At which biaxial strain in the (001) plane does the band gap of ZrHfO4 (P-4m2) come to 3.961 eV, within 0.010 eV? This was answered with LDA calculations in FLEUR MaX-R8.1. The crystal structures had been relaxed with PBEsol before these calculations. Runs were possible only at 0, +0.5, +1 and +1.5 %.

A first calculation at 0 % returned 4.149 eV.

An initial value above the target, obtained at the limit of the range, left settings on only one side to try. Next was +0.5 %: 4.072 eV.

A linear estimate from the last two runs put the target near +1.22 %. The run at +1 %, the closest setting available, gave 3.968 eV.

The result fell inside the tolerance, so no further runs were made. The search took three runs.

All runs described above are listed below in the order in which they were made.

| strain (%) | band gap (eV) |
|---|---|
| 0 | 4.149 |
| 0.5 | 4.072 |
| 1 | 3.968 |